We seek the pressure for which the calculated effective hole mass of W3MoS8 (Imm2) equals 0.497 mₑ within 0.008 mₑ. All runs use r2SCAN+D3(BJ) in VASP 6.6.1. Only the settings 0, 2, 4 and 8 GPa can be computed.

At 0 GPa, the starting point, the result is 0.670 mₑ. An extreme setting was used first, and the value it produced is above the target. Because no setting lies further out, the search proceeds inward to 2 GPa, which gives 0.610 mₑ.

A straight line through the last two points puts the target near 5.8 GPa. We run at 4 GPa, the nearest available setting, and obtain 0.565 mₑ. A linear estimate gives about 7.0 GPa. The next run uses the nearest available setting, 8 GPa, and yields 0.502 mₑ. The target is reached within the tolerance after four runs, and the search ends here.